The target is a strain normal to the plane of 1.563 % for ZnCd5Te6 (P31m), with a tolerance of 0.200 %. The biaxial strain in the (0001) plane is varied, and each setting is calculated with Stillinger-Weber in LAMMPS 22 Jul 2025. Only the values -2, -1, +1 and +2 % can be sampled in the calculations.

At +2 %, the first run gives −1.494 %. The value is too low at this point. We moved to −1 %, since a crystal that is stretched in a plane usually gets thinner across it. The new value is 0.753 %. From a straight line through the last two points, the target lies at about −2.1 %. The run at −2 % gives 1.512 %. This result lies close enough to the target of 1.563 %. The search stops after three runs.

The table below lists all runs in the order in which they were made.

```
strain (%),normal strain (%)
2,-1.494
-1,0.753
-2,1.512
```